On the choice of biaxial strain in the (0001) plane for a specified in-plane stress in CaCd2P2 (P-3m1)

The target is an in-plane stress of 2.556 GPa for CaCd2P2 (P-3m1), with a tolerance of 0.300 GPa. The biaxial strain in the (0001) plane is varied between runs, each calculated with PET-OMat-S in UPET. At settings other than -2, -1, +1 and +2 %, no runs could be done.

At -1 %, the first calculation yields -1.331 GPa. It is known that more stretching needs more tensile stress. With the current value too low, the search therefore moves to +1 %, where the result is 1.254 GPa. By a linear estimate based on the last two runs, the target lies at about +2.0 %. The next run is therefore at +2 %, with the result 2.387 GPa. Since this value satisfies the tolerance, the search terminates after three runs.